The question is simple: for which biaxial strain in the (0001) plane does the strain normal to the plane of ZnSiN2 (R3m) come to 0.4 %, within a margin of 0.1 %? Calculations with PET-OMAD-S in UPET supply the answer. The calculations can only be run at a fixed set of settings, however: -1.6, -0.8, +0.8 and +1.6 %.

The opening run is made at +0.8 % and returns -0.4 %. At this point the value is too low. It is well established that a crystal that is stretched in a plane usually gets thinner across it, so -1.6 % is the sensible next step. It gives 0.9 %. Drawing a straight line through the two most recent results puts the target near -0.68 %. We run at -0.8 %, the closest setting on offer, and get 0.4 %. That is within the tolerance, so the search stops here.